Tuning the density of H3C8NOF2 (P2_1/c) by pressure

At which pressure does the density of H3C8NOF2 (P2_1/c) come to 2.024 g/cm³, within 0.020 g/cm³? Calculations with r2SCAN+D3(BJ)-ATM in the unnamed code answer this. Runs are available only at the following settings: 0, 2, 4 and 6 GPa.

The first calculation is done at 0 GPa and comes out at 1.830 g/cm³. The value so far is too low. Since pressure raises the density, the next setting to try is 4 GPa, and it gives 2.131 g/cm³.

A linear estimate from the last two runs points to about 2.6 GPa. The run is made at 2 GPa, the nearest available setting, and yields 2.014 g/cm³. That is within the tolerance of the target, so the search ends after three runs in total.